The question here is at which biaxial strain in the (0001) plane the density of VMoS4 (P-6m2) reaches 4.70 g/cm³, within 0.01 g/cm³. We answer it with PBE+D3(BJ) calculations in the unnamed plane-wave code. Keep in mind that calculations can be run only at -3.6, -2.4, -1.2 and 0 %, so the answer has to be one of these settings.

The search begins at 0 %, with a result of 4.52 g/cm³. The result so far is too low, and stretching a crystal usually lowers its density. On that basis the search continues with -1.2 %, which returns 4.61 g/cm³. A linear estimate from the last two runs puts the target near -2.4 %. We run at -2.4 %, the closest setting available, and get 4.70 g/cm³. This is within the tolerance, so the search ends here.